This section determines the biaxial strain in the (0001) plane at which TiFe2PbO6 (R3) has a mean nearest-neighbour distance of 1.9861 Å, to within 0.0005 Å, using PBEsol calculations in GPAW. Only a fixed set of settings could be run, namely -0.5, 0, +0.5 and +1 %.

I began at 0 %, which gave 1.9891 Å. The last result was too high, and because stretching a crystal usually moves its atoms apart, the following run used -0.5 %. It returned 1.9862 Å. The result meets the target of 1.9861 Å within the tolerance, which ended the search after two runs.